This section searches 9 crystals of space group I4/mmm for a mean nearest-neighbour distance of 2.600 Å, with a tolerance of 0.010 Å. The mean nearest-neighbour distance of each candidate is computed in turn with LAMMPS at the EAM level.

The mean atomic mass of each candidate is already known and is listed below.

```
candidate,mean atomic mass (u)
Fe2PdPt5,149
NiAg3,96
TiAu8,180
AlAg3,88
Ti3Cu4,57
Fe2CoPd,69
AgAu3,175
CuAu2,152
Zr2Cu,82
```

Among crystals of space group I4/mmm, a higher mean atomic mass has mostly gone together with a larger mean nearest-neighbour distance in earlier results, and the choice was made accordingly.

The first candidate is CuAu2, with a mean nearest-neighbour distance of 2.720 Å. Since the value is too high, the next candidate should have a lower mean atomic mass. NiAg3 (96 u) is chosen and gives 2.820 Å. Contrary to the rule of thumb, NiAg3 gives a value further from the target, so mean atomic mass is not the only factor. Because the result is too high, Ti3Cu4 is calculated next, as its mean atomic mass of 57 u is lower. It gives 2.599 Å. The result matches the target of 2.600 Å, so this is the crystal sought. The search took three runs.